The question addressed here is what shear strain between [001] and [010] gives TaNbO5 (P2/m) a mean nearest-neighbour distance of 1.9329 Å, within 0.0007 Å. It is answered by a sequence of r2SCAN calculations in VASP 6.6.1. Calculations are available only at the following settings: 0, +0.75, +1.5 and +2.25 %.

The first run, at 0 %, gives 1.9519 Å. At the extreme setting used first, the value was too high. This leaves only the settings on one side to be tried. The run at +0.75 % gives 1.9364 Å. The last step moved the value in the right direction but not far enough, so the next run is made further on, at +2.25 %. It gives 1.9328 Å. This value meets the target of 1.9329 Å within the tolerance, which concludes the search.